We searched for the strain along [0001] under uniaxial stress that brought the mean nearest-neighbour distance of Zn3Cd2Se2S3 (R3m) to 2.353 Å, within 0.001 Å, using LDA calculations performed with SIESTA. The grid of settings comprised -3, -1.5, 0, +1.5 and +3 % only.

Starting at 0 %, we obtained 2.365 Å. The run so far had given a value that was too high. The next setting, −3 %, was taken on the side indicated because stretching a crystal usually moves its atoms apart. It yielded 2.353 Å. This was within the tolerance, and the search ended.